Finding the strain along [001] under uniaxial stress that gives ZrTi2NbSi4 (Pmmm) a target mean nearest-neighbour distance

Using PBEsol in VASP, the strain along [001] under uniaxial stress was adjusted from run to run to bring the mean nearest-neighbour distance of ZrTi2NbSi4 (Pmmm) to 2.598 Å, within 0.001 Å. The available settings are limited to 0, +0.8, +1.6 and +2.4 %.

Starting at +0.8 %, the value obtained is 2.600 Å.

The value so far is too high. Since stretching a crystal usually moves its atoms apart, the next run used 0 %, which gave 2.594 Å. No setting meets the target. The results for the neighbouring settings 0 % and +0.8 % lie either side of 2.598 Å, but neither falls within the tolerance. The closer of the two is +0.8 %, at 2.600 Å, and a straight line between them reaches 2.598 Å at about +0.53 %.